# Finding the biaxial strain in the (100) plane that gives Ta2O5 (Cmmm) the wanted electronic permittivity

The goal is an electronic permittivity of 5.60 for Ta2O5 (Cmmm), within 0.01. We vary the biaxial strain in the (100) plane and calculate each setting with PBEsol in VASP. We can run the calculations only at -1, 0, +1 and +2 %.

The first run, at 0 %, gives 5.49.
The result falls short, and a single run does not tell us which way to move. A run at +1 % gives 5.54.
A straight line through the last two points meets the target at roughly +2.2 %. At +2 %, the nearest setting, we get 5.60.
This meets the target of 5.60 within the tolerance, which ends the search after three runs.